Candidates are 8 films with (001) faces. Want ionisation energy at 4.2 eV, within 0.1 eV. r2SCAN in VASP 6.6.1, one at a time. Crystal structures: relaxed with PBEsol first. The values here were calculated on those.

Each candidate already has a calculated band gap. The values are below.

<table>
<tr><th>candidate</th><th>crystal structure</th><th>film</th><th>band gap (eV)</th></tr>
<tr><td>SrO(001)</td><td>rock salt</td><td>15.4 Å</td><td>2.980</td></tr>
<tr><td>Rb2CaH4(001)</td><td>–</td><td>15 Å, H at the surface</td><td>3.691</td></tr>
<tr><td>CsI(001)</td><td>rock salt</td><td>3.8 Å</td><td>4.613</td></tr>
<tr><td>Si3Ge2(001)</td><td>C2/m</td><td>10.6 Å, H-capped</td><td>1.477</td></tr>
<tr><td>CsBr(001)</td><td>rock salt</td><td>7.2 Å</td><td>5.054</td></tr>
<tr><td>Li2CO3(001)</td><td>C2/c</td><td>8.4 Å</td><td>5.827</td></tr>
<tr><td>ScN(001)</td><td>rock salt</td><td>6.7 Å</td><td>0.501</td></tr>
<tr><td>Sc2GaN3(001)</td><td>I4/mmm</td><td>13.2 Å</td><td>0.660</td></tr>
</table>

For films with (001) faces, a larger band gap mostly goes with a higher ionisation energy. That is from earlier results. We use it to pick the next candidate.

1. SrO(001) first. Result: 3.7 eV.
2. This is below the target, so a crystal with a larger band gap is next: Rb2CaH4(001), with 3.691 eV. It gives 4.2 eV.

That matches the target of 4.2 eV. This is the crystal we looked for.